Task: find the biaxial strain in the (0001) plane at which Zr2Hf2Se5S3 (P3m1) has a mean nearest-neighbour distance of 2.626 Å, within 0.001 Å. The runs use PBE+D3(BJ) in VASP. The available settings are 0, +1, +2 and +3 %, and no others.

First run: 0 %. Result: 2.611 Å.

At this point the value is too low. The next setting follows from a known fact: stretching a crystal usually moves its atoms apart. So we take +2 %. This gives 2.626 Å. The result is close enough to 2.626 Å. The search ends after two runs.